The question here is at which strain along [010] under uniaxial stress the density of SrCaRu2O6 (Amm2) reaches 6.229 g/cm³, to within 0.005 g/cm³. We answer it with PBEsol calculations in VASP. The set of possible runs is fixed: -3, -2, -1 and 0 %.

At -2 %, the first value obtained is 6.264 g/cm³. The value so far is too high. Since stretching a crystal usually lowers its density, the next run moves to -1 %, which gives 6.232 g/cm³. That is close enough to the target of 6.229 g/cm³, and the search stops after two runs.